We seek the pressure at which GeO2 (rutile) has a lattice parameter a of 4.4250 Å, to within 0.0080 Å, and determine it with PBE calculations in the unnamed code. We are restricted to the settings 0, 5, 10 and 15 GPa, since these are the only ones for which calculations can be run.

We begin at 0 GPa and obtain 4.4874 Å. The value so far is too high. Since pressure usually shortens the lattice parameters, the next setting lies on the side that corrects this, and it is 10 GPa. It gives 4.4026 Å. Between the results at 0 GPa and 10 GPa lies the target, so we calculate next at 5 GPa, which lies between them, and find 4.4413 Å. No available setting reaches 4.4250 Å within the tolerance. The target lies between the results for the neighbouring settings 5 GPa and 10 GPa, but neither result is close enough. The closer of the two is 5 GPa, with 4.4413 Å. A straight line between the two results reaches the target at about 7.1 GPa.